The aim is to find the pressure at which Si3Ge (P3m1) has a maximum zone-centre phonon frequency without LO shift of 494.1 cm⁻¹, to within 0.6 cm⁻¹. I use PBEsol in Quantum ESPRESSO. The settings I can compute are limited to 0, 0.5, 1 and 2 GPa.

Run one, at 0 GPa: 491.3 cm⁻¹. My first run used the setting at one end of the range, and its result came out too low. That leaves only settings on one side, so I ran 0.5 GPa next, which gives 494.3 cm⁻¹. This meets the target within the tolerance, which ends the search after two runs. I estimate by interpolation that exactly 494.1 cm⁻¹ corresponds to about 0.467 GPa.